Which biaxial strain in the (001) plane brings the density of Ba2CaTi3O9 (P4/mmm) to 5.20 g/cm³? We accept anything within 0.01 g/cm³. To find out, we run SevenNet-0 in SevenNet. There are runs at 0, +0.5, +1 and +1.5 %. Those are the only settings we can use.

The first run is at 0 %. It gives 5.26 g/cm³. The value came out too high. What we know is that stretching a crystal usually lowers its density. So +0.5 % is the sensible next step. It gives 5.22 g/cm³. The trend is right. We just need more of it, so we run at +1 %. That gives 5.19 g/cm³. That result falls inside the tolerance. The search ends here, with three runs in total. If we interpolate between the runs, we get about +0.833 % for exactly 5.20 g/cm³.